# Choosing the share of Ta replaced by Ti at which TaC (rock salt) attains a required density

For TaC (rock salt), which share of Ta replaced by Ti gives a density of 5.02 g/cm³, within 0.50 g/cm³? We answer this with calculations in GPAW 26.7.0, using PBE. Runs are possible at 0, 25, 50, 75 and 100 % and at no other settings.

The search starts at 50 %. The result there is 9.76 g/cm³. This is above the target. With only one result, the direction is not yet known, so a second run at 25 % is needed. It yields 12.05 g/cm³. The direction was wrong, so we try 75 %, on the opposite side. The result is 7.38 g/cm³. That was a move in the right direction, though not a large enough one. Going further, to 100 %, gives 4.88 g/cm³. This is within the tolerance of the target, and the search is complete.

The following table summarises each run in turn, in the order in which the calculations were done.

```
share replaced (%),density (g/cm³)
50,9.76
25,12.05
75,7.38
100,4.88
```